We search 10 crystals that contain gallium for one with a band gap of 1.14 eV, within 0.06 eV. One candidate at a time is calculated with r2SCAN+D3(BJ) in GPAW. Each candidate's volume per atom is known from earlier calculations. The values are:

```
candidate           volume per atom (Å³)
Ga3AlAs4 (P3m1)                     22.6
Li4Al3GaC4 (P-43m)                   9.8
ZnGa2S4 (I-4)                       20.6
Ga3InSe4 (Cm)                       25.8
GaCuI4 (P2/m)                       31.2
AlGaIn2Te4 (P3m1)                   33.1
Ga2SbAs (P-4m2)                     25.4
Ga4Te3Se (Pm)                       28.9
GaTe (zinc blende)                  34.2
Ga6TeSe5 (Cm)                       25.6
```

For crystals that contain gallium, earlier results give a useful rule: when the volume per atom is larger, the band gap is mostly smaller. The choice below follows this rule.

The first candidate is AlGaIn2Te4. Its band gap comes out as 0.85 eV. This is too low, so the next candidate should have a smaller volume per atom. We take Ga4Te3Se, whose volume per atom is 28.9 Å³. It gives 0.69 eV. Here the rule of thumb fails. The result for Ga4Te3Se moved away from the target, so the volume per atom is not the whole story. We keep searching. To raise the result, we choose a smaller volume per atom. The candidate Ga2SbAs (25.4 Å³) gives 0.39 eV. Against the expected tendency, Ga2SbAs moved the result away from the target. The volume per atom alone does not determine the outcome. The search goes on. To raise the result, we choose a smaller volume per atom. The candidate ZnGa2S4 (20.6 Å³) gives 2.97 eV. Linear estimate: a volume per atom of about 24.0 Å³. Nearest candidate left: Ga3AlAs4, with 22.6 Å³. Result: 1.18 eV. No further crystals need to be checked, because this result is within the tolerance. This crystal is the one that was looked for.